At which strain along the line at right angles to a shortest lattice vector under uniaxial stress does the film height of ZrHfBr2N2 (single layer) reach 6.457 Å, within 0.004 Å? We answer this with PBEsol calculations in VASP 6.6.1. Only the settings 0, +1.5, +3 and +6 % are admissible for the calculations.

We start at 0 % and obtain 6.500 Å.

The opening run at the edge of the range produced a value that is too high. With one side excluded, the search continues at +3 %, which yields 6.455 Å.

This lies within the tolerance, and the search ends after two runs.

By interpolation, the setting for exactly 6.457 Å is about +2.87 %.